Which of the 10 crystals that contain aluminium has a minimum direct gap of 1.031 eV, within 0.040 eV, is found by calculating candidates in turn with PBEsol+D3 in GPAW. The geometries come from an earlier relaxation with HSE06.

For each candidate, the mean atomic mass is already available:

| candidate | mean atomic mass (u) |
|---|---|
| Al4GaAsP4 (Cm) | 37.65 |
| AlCuTe2 (I-42d) | 86.43 |
| Al3GaP4 (Amm2) | 34.32 |
| Ba2Al3GaO8 (P3) | 39.52 |
| AlGa3Ag4Te8 (C2) | 105.53 |
| AlGa3Ag4S8 (C2) | 57.76 |
| Al5Sb3Te3 (Pmm2) | 80.27 |
| Al4InSb4P (I-4) | 74.08 |
| Al3InP4 (Amm2) | 39.96 |
| Al3Ga3Sb2As3P (Cm) | 65.78 |

The choice is guided by earlier results for crystals that contain aluminium: in these, a higher mean atomic mass mostly comes with a smaller minimum direct gap. First candidate: Al3InP4, with 1.386 eV. To lower the result, Al3Ga3Sb2As3P is taken next, with a higher mean atomic mass of 65.78 u. It gives 1.009 eV. Al3Ga3Sb2As3P meets the target with 1.009 eV, after two runs.